At which strain along [010] under uniaxial stress does the mean nearest-neighbour distance of AlBN2 (Cm) reach 1.5857 Å, within 0.0005 Å? We answer this with CHGNet 0.3.0 calculations in the chgnet package. For this question, the workflow performs runs at 0, +1.5, +3 and +4.5 % and at no intermediate setting.

At 0 %, the first calculation yields 1.5768 Å.

The value so far is too low. Since stretching a crystal usually moves its atoms apart, the search moves to +3 %, which gives 1.5857 Å. The target of 1.5857 Å is met within the tolerance, so no further run is needed.